In this example, runs with PBEsol in VASP 6.6.1 are made at different settings of biaxial strain in the (001) plane until the minimum optical phonon frequency of CeO2 (fluorite) lies within 1.0 cm⁻¹ of 288.3 cm⁻¹. Only the settings -1, -0.5, 0, +0.5 and +1 % can be computed.

The first run, at 0 %, gives 279.8 cm⁻¹. The result falls short of the target, but from one run alone the direction of change is unknown. A second run at -0.5 % gives 285.2 cm⁻¹. A straight line through the last two points puts the target near -0.79 %. We run at -1 %, the nearest available setting, and obtain 290.5 cm⁻¹. Neither -1 % nor -0.5 % gives a result within the tolerance, although these neighbouring settings bracket the target of 288.3 cm⁻¹. Of the two, -1 % is closer, with 290.5 cm⁻¹. Interpolating linearly between them gives about -0.79 % for the target.